# The density of In5Sb2As3 (Cm) as a function of share of In replaced by Ga

To determine the share of In replaced by Ga that gives In5Sb2As3 (Cm) a density of 5.205 g/cm³ (within 0.009 g/cm³), I performed calculations with PBE in VASP 6.6.1. The available data are limited to the settings 0, 20, 60, 80 and 100 %.

I started the search at 80 %, where the value comes out as 5.235 g/cm³.

The result exceeds the target. To learn which way to proceed, I ran a second calculation at 60 %, with the result 5.278 g/cm³.

The straight line through the previous two results meets the target near 94 %. I chose 100 % as the closest setting and obtained 5.188 g/cm³.

The search ends without a setting that satisfies the tolerance. I find the target of 5.205 g/cm³ enclosed by the results of the neighbouring settings 80 % and 100 %, yet both miss it by too much. The closest result is 5.188 g/cm³, for 100 %. Interpolating linearly between the two, I estimate that the target would be reached at about 93 %.